Which of 14 crystals of three elements has an effective hole mass of 0.38 mₑ, within 0.06 mₑ, is examined here with r2SCAN+rVV10 in the unnamed code, the effective hole mass being calculated for one candidate at a time.

For each candidate, the band gap obtained in earlier calculations is given in the table below.

| candidate | band gap (eV) |
|---|---|
| Sn4SeS7 (P3m1) | 1.608 |
| Sb2Te2S (R3m) | 0.730 |
| YNbO4 (P2_1) | 3.027 |
| Al2AsP (P3m1) | 1.627 |
| MgZn4O5 (I-4m2) | 1.518 |
| Cs2Pb2O3 (R-3m) | 1.483 |
| Zr2Hf3Se10 (P-3m1) | 0.663 |
| ScInO3 (R-3) | 3.902 |
| W2Te3Se (P-3m1) | 0.551 |
| YNiSb (half-Heusler) | 0.397 |
| Sr3PbO4 (Amm2) | 2.212 |
| NaAgSe (P4/nmm) | 0.523 |
| K2BrCl (P4/mmm) | 5.349 |
| PdSiS3 (C2/m) | 1.333 |

In earlier results for crystals of three elements, crystals with a larger band gap were mostly found to have a larger effective hole mass, and this was taken into account in choosing the next candidate. Calculation of YNbO4 as the first candidate yields 1.74 mₑ. To lower the result, a crystal with a smaller band gap is selected: YNiSb (0.397 eV). Its calculation yields 0.23 mₑ. A straight line through the last two results places the target at a band gap of about 0.658 eV. Of the remaining candidates, Zr2Hf3Se10 comes nearest (0.663 eV) and gives 0.32 mₑ. This crystal is therefore the one that was sought, and the search was concluded after three runs.